**Pressure required for a given lattice parameter a in Ta3Al3C5 (P6_3/mmc)**

At which pressure does the lattice parameter a of Ta3Al3C5 (P6_3/mmc) reach 3.2382 Å, within 0.0030 Å? This is determined by calculations with PBEsol in VASP 6.6.1. No settings other than 0, 5, 10, 15 and 20 GPa can be run.

The first run is made at 10 GPa. Result: 3.2043 Å. Result so far: too low. It is known that pressure usually shortens the lattice parameters. Accordingly, 5 GPa was run next and gave 3.2215 Å. The linear estimate is about 0.1 GPa. Nearest setting: 0 GPa. Result: 3.2400 Å. The value is within the tolerance, and the search was stopped here, after three runs.